Finding the biaxial strain in the (001) plane that sets the phonon-limited electron mobility at 300 K in the strained plane of ZnS (zinc blende)

At what biaxial strain in the (001) plane does the phonon-limited electron mobility at 300 K in the strained plane of ZnS (zinc blende) reach 440.03 cm²/(V s), to within 1.00 cm²/(V s)? We answer this with calculations using PBEsol in Quantum ESPRESSO 7.5. For the mobility, the bands were fitted to HSE06 in VASP, and the electron–phonon couplings come from a GGA in Quantum ESPRESSO. The calculations can be carried out only at the following settings: -1.2, 0, +1.2 and +2.4 %.

We begin at 0 % and obtain 459.38 cm²/(V s). We are above the target, but with only one point we cannot say which way to move. A run at +1.2 % gives 450.01 cm²/(V s). The straight line through the last pair of points crosses the target at about +2.5 %, so the next run is at +2.4 %, the nearest setting. It yields 439.44 cm²/(V s). This lies within the tolerance, so we are finished after three runs.